## Biaxial strain in the (100) plane and the strain normal to the plane of TiO2 (Pbcn)

Target: a strain normal to the plane of 1.4 % ± 0.1 % for TiO2 (Pbcn). Setting varied: biaxial strain in the (100) plane. Method: MACE-MPA-0 in MACE 0.3.16. Runs are available only at -1.5, -0.75, +0.75 and +1.5 %.

At +1.5 %, the starting point, the result is -1.4 %. The result so far is too low. Since a crystal that is stretched in a plane usually gets thinner across it, the next run uses -0.75 %, which gives 0.7 %. From the last two runs, a straight line places the target at roughly -1.50 %, so the nearest available setting, -1.5 %, is run next and gives 1.4 %. This is within the tolerance, and the search ends.